Candidates from crystals that contain vanadium for a given maximum zone-centre phonon frequency without LO shift

Question: which of 11 crystals that contain vanadium has a maximum zone-centre phonon frequency without LO shift of 447 cm⁻¹, within 20 cm⁻¹? The maximum zone-centre phonon frequency without LO shift is calculated for one candidate at a time, with GFN1-xTB in tblite 0.8.0.

Earlier calculations give the bulk modulus of each candidate:

\begin{tabular}{lr}
\hline
candidate & bulk modulus (GPa) \\
\hline
Ti4VC5 (R-3m) & 263.6 \\
VW3S8 (Pmm2) & 55.6 \\
V3CN2 (C2/m) & 189.1 \\
V3WC4 (P-3m1) & 195.0 \\
V4C3N (Pm-3m) & 208.2 \\
V2C (Fd-3m) & 126.3 \\
ZrV3C4 (Pm-3m) & 233.8 \\
V4C3 (Cmmm) & 173.1 \\
VC (rock salt) & 214.6 \\
HfV3C4 (Pm-3m) & 228.4 \\
Ti3V2CN4 (R-3m) & 232.2 \\
\hline
\end{tabular}

For crystals that contain vanadium, earlier results link a higher bulk modulus with a higher maximum zone-centre phonon frequency without LO shift in most cases. Candidates are picked with this in mind.

Starting with V3CN2, the maximum zone-centre phonon frequency without LO shift comes out at 511 cm⁻¹. The result is above target. Next comes V4C3, whose bulk modulus is lower at 173.1 GPa, and it gives 536 cm⁻¹. The result for V4C3 moved away from the target, against the rule of thumb. So the bulk modulus is not all that counts. Since the value is too high, a crystal with a lower bulk modulus is chosen next. This is V2C, with 126.3 GPa, and it gives 502 cm⁻¹. To bring the value down, VW3S8 is chosen (bulk modulus 55.6 GPa, lower). Result: 451 cm⁻¹. This crystal fits the target, and the search ends after four runs.